**Progress on finding a wanted mean nearest-neighbour distance among crystals that contain gold**

Our aim is a crystal with a mean nearest-neighbour distance of 1.69 Å, within 0.05 Å, among 15 crystals that contain gold. We calculate candidates one after the other with PBE+D3(BJ) in VASP.

For every candidate, the mean atomic mass is known in advance. The table lists it.

```
candidate           mean atomic mass (u)
CuAu3Sn4 (P2/m)                      141
AuSO3 (P2_1/m)                        55
AuSbO2 (P4mm)                         88
ScAuTeS (R3m)                        100
AlGaAu2Se3S (P3m1)                    95
AuHO (Aem2)                           71
ScAuSeS (Pmm2)                        88
CuAu3Sb4 (P2/m)                      143
AuTeI (P2_1/c)                       150
AuSe3 (P4/mmm)                       108
InAuI4 (C2/m)                        137
LiAlAuPb (F-43m)                     110
AuCl (I4_1/amd)                      116
Au4C3 (R-3m)                         118
AlAuCl4 (R-3m)                        61
```

The choice follows a trend from earlier results for crystals that contain gold: where the mean atomic mass is higher, the mean nearest-neighbour distance is mostly larger.

For AlAuCl4, the first candidate, we get 2.57 Å. To bring the value down, we take AuSO3, a crystal with a lower mean atomic mass of 55 u. The result is 1.67 Å. This is the crystal in question, and the search ends after two runs.